Identifying a crystal with a required formation energy among crystals that contain cadmium

Which of 13 crystals that contain cadmium has a formation energy of −0.5783 eV/atom within 0.1000 eV/atom? To answer this, candidates were calculated one after another using r2SCAN as implemented in VASP. The table below lists the candidates together with their mean atomic mass, which is known in advance.

| candidate | structure | mean atomic mass (u) |
|---|---|---|
| BeCdHgSe3 | P3m1 | 93.2 |
| MgCd3O4 | Pm-3m | 53.2 |
| CaZn10Cd | P6/mmm | 67.2 |
| Mg3CdO4 | Pm-3m | 31.2 |
| GaCd2AgO4 | Ama2 | 58.3 |
| CdSiSbAs | I2_12_12_1 | 84.3 |
| Zn2Cd2SnTe5 | Cc | 111.2 |
| CdHg4Te4Se | R-3m | 150.4 |
| ZrHfCd2O6 | Fm-3m | 59.1 |
| CdAg2SnTe2Se2 | Aem2 | 107.5 |
| CdF2 | fluorite | 50.1 |
| CdSn2Pb3Se6 | Cmmm | 120.4 |
| CdAu2SnS4 | I-42m | 94.2 |

The choice of the next candidate draws on earlier results for crystals that contain cadmium, in which a higher mean atomic mass was mostly accompanied by a higher formation energy.

For CdHg4Te4Se, taken first, the result is −0.1148 eV/atom.

Since the result is too high, a candidate with a lower mean atomic mass was selected, namely CdSn2Pb3Se6 (120.4 u), which gives −0.5713 eV/atom.

This is the crystal sought, identified after two runs.